Goal: find which of 15 crystals that contain aluminium has a degree of spin polarisation near the Fermi level of 66 %, within 4 %. We calculate the degree of spin polarisation near the Fermi level one candidate at a time with PBEsol in VASP 6.6.1. For each candidate, the mean nearest-neighbour distance is already known from earlier calculations. The table collects these values.

| candidate | mean nearest-neighbour distance (Å) |
|---|---|
| ZrVAl6 (P4/mmm) | 2.751 |
| Sc2AlFeO6 (C2/m) | 1.875 |
| Al4CoPtRh2 (Cmmm) | 2.534 |
| Al5CoW2 (P4/mmm) | 2.642 |
| Al4Co2NiAg (Pmmm) | 2.479 |
| SmMn2AlAs (I4mm) | 2.542 |
| Sc2AlRuO6 (R-3) | 1.943 |
| AlCo4Ni2Pt (R-3m) | 2.395 |
| Al2CoPt (P2_1) | 2.431 |
| Mn2AlAs3 (P-6m2) | 2.516 |
| AlCo (P3m1) | 2.430 |
| Al4CoNi2Ag (Pmmm) | 2.490 |
| Ti2AlGaO6 (R3) | 1.920 |
| Al2CoCu (R3m) | 2.465 |
| MnAl2 (P4/mmm) | 2.484 |

For crystals that contain aluminium, earlier results link a larger mean nearest-neighbour distance to a lower degree of spin polarisation near the Fermi level in most cases. That guides which candidate comes next.

1. First candidate: Al5CoW2. Its degree of spin polarisation near the Fermi level comes out at 55 %.
2. Below target, so a smaller mean nearest-neighbour distance is next: SmMn2AlAs (2.542 Å) gives 56 %.
3. We need a higher value and turn to Al2CoCu, with a smaller mean nearest-neighbour distance of 2.465 Å. It returns 43 %.
4. This does not fit the rule of thumb: Al2CoCu lands further from the target. Other things besides the mean nearest-neighbour distance matter, so we keep searching. Since the value is too low, we try AlCo4Ni2Pt, which has a smaller mean nearest-neighbour distance (2.395 Å). Result: 68 %.

This crystal is the one the search looks for, so it stops here.